# Identifying a crystal with a specified change in volume per atom among point defects in crystals that contain oxygen

The aim was to find which of 14 point defects in crystals that contain oxygen has a change in volume per atom of 3.30 %, within 0.20 %. Candidates were calculated one after another using CHGNet 0.3.0 in the chgnet package. The table below lists the distance to the site's neighbours of each candidate, taken from earlier calculations.

| candidate | crystal structure | defect | mean distance to neighbours (Å) |
|---|---|---|---|
| YNbO4 | P2/c | Ti-doped, cell of 24 atoms | 1.90 |
| SrCu2O2 | I4_1/amd | 25% N | 1.80 |
| HfGeO4 | I4_1/a | Nb-doped, cell of 24 atoms | 1.91 |
| IrWO4 | I4_1md | 12.5% Sb | 2.21 |
| Li2CuO2 | Immm | 25% F | 2.07 |
| Mg7ZnO8 | Cmmm | 7.14% Au | 2.34 |
| SrCuO2 | P4/mmm | Ag-doped, cell of 32 atoms | 2.14 |
| NbPO5 | P4/nmm | Hf-doped, cell of 28 atoms | 2.02 |
| LiLa2FeO6 | R-3 | Co-doped, cell of 40 atoms | 1.87 |
| Ta2NiO6 | P4_2/mnm | 12.5% Cr | 2.05 |
| Ga2O3 | C2/m | 25% Hg | 2.17 |
| ZnCO3 | R-3c | Au-doped, cell of 30 atoms | 2.37 |
| Rh2O3 | R-3c | Pt-doped, cell of 40 atoms | 2.07 |
| NaTiO2 | R3m | Zr-doped, cell of 28 atoms | 2.15 |

Among point defects in crystals that contain oxygen, a larger distance to the site's neighbours mostly goes with a larger change in volume per atom, according to earlier results. We use this to guide the search.

The first calculation, for IrWO4 with 12.5% Sb, gave 2.26 %. With the result below the target, we turned to Mg7ZnO8 with 7.14% Au, whose distance to the site's neighbours of 2.34 Å is larger. It yielded 3.19 %. It is therefore the crystal that was looked for. The search required two runs.